# Target effective electron mass for Pt2Sn2SeS7 (Cm): scan of strain along [100] under uniaxial stress

Which strain along [100] under uniaxial stress gives Pt2Sn2SeS7 (Cm) an effective electron mass of 0.482 mₑ within 0.005 mₑ? Runs with r2SCAN+rVV10 in VASP 6.6.1 answer this. Structures were relaxed beforehand with r2SCAN+D3(BJ). Only the settings -3, -1.5, 0, +1.5 and +3 % are available for runs.

At 0 %: 0.517 mₑ.

The result is too high, but a single run does not give the direction. At +3 %: 0.574 mₑ.

By a straight line through the last two runs, the target lies at about −1.8 %. Run at −1.5 %, the nearest available: 0.495 mₑ.

Correct direction but too small a step. Run at −3 % gives 0.480 mₑ.

That matches 0.482 mₑ within tolerance, and the search stops here, after four runs.

Interpolation between runs puts exactly 0.482 mₑ at about −2.80 %.